Screening crystals that contain indium for a wanted formation energy

Question: which of 12 crystals that contain indium has a formation energy of -0.311 eV/atom, within 0.040 eV/atom? The formation energy is calculated for one candidate at a time, with PBEsol in the unnamed plane-wave code.

The mean atomic mass, already known, is listed for each candidate:

| candidate | structure | mean atomic mass (u) |
|---|---|---|
| NaIn2 | P6_3/mmc | 84 |
| InCoAu2Sn2 | Immm | 134 |
| In5As3N2 | R3m | 83 |
| InAs | Immm | 95 |
| GaIn3Te4 | I-42m | 116 |
| InCd | Fd-3m | 114 |
| Al2GaInN4 | Pmm2 | 37 |
| In6SbAs5 | P3m1 | 99 |
| In2Se3 | P-3m1 | 93 |
| ScGaIn2O6 | P-6m2 | 44 |
| GaInAg2 | P4/mmm | 100 |
| AlGaIn2P4 | P-4m2 | 56 |

Earlier results for crystals that contain indium show that those with a higher mean atomic mass mostly have a higher formation energy. This guides the choice.

Starting with ScGaIn2O6, the formation energy comes out at -2.172 eV/atom. The result is below target. Next comes InCoAu2Sn2, whose mean atomic mass is higher at 134 u, and it gives -0.009 eV/atom. Drawing a straight line through the two latest points gives a mean atomic mass of roughly 121 u. GaIn3Te4, with 116 u, is nearest and yields -0.257 eV/atom. By a straight-line estimate the target lies at a mean atomic mass of about 112 u. Next is InCd (114 u), the closest left: 0.075 eV/atom. The rule of thumb fails for InCd: its result lies further off. The mean atomic mass is only a rough guide. Since the value is too high, a crystal with a lower mean atomic mass is chosen next. This is InAs, with 95 u, and it gives -0.064 eV/atom. The last two results, joined by a straight line, point to a mean atomic mass of about 61 u. Taking AlGaIn2P4, at 56 u, gives -0.333 eV/atom. Match found. The search ends with this crystal.